This section looks for a density of 9.32 g/cm³, within 0.10 g/cm³, among 11 crystals of space group Imm2 that contain sulfur. We compute the density of each candidate separately, with PBEsol in GPAW.

The table below gives the known mean atomic mass of each candidate.

\begin{tabular}{lr}
\hline
candidate & mean atomic mass (u) \\
\hline
Sn5Te2Se2S & 103.88 \\
Nb2SnS & 84.15 \\
Zn2HgSeS2 & 79.07 \\
Zr2SeS3 & 59.60 \\
Nb2SiS & 61.49 \\
In4Cu4Se5S3 & 75.28 \\
Mg2Sn3SeS4 & 61.20 \\
Nb2GeS & 72.63 \\
Nb2PbS & 106.27 \\
CsInP2S6 & 50.20 \\
Nb2P2SeS & 59.80 \\
\hline
\end{tabular}

In earlier results for crystals of space group Imm2 that contain sulfur, the mean atomic mass and the density mostly rise together. A higher mean atomic mass thus points to a higher density. This guides the choice. We start with Zn2HgSeS2. The calculated density is 5.96 g/cm³. This lies below the target. We therefore try Nb2PbS, whose mean atomic mass is higher, at 106.27 u. Its result is 9.34 g/cm³. This crystal meets the target of 9.32 g/cm³. No more candidates need testing.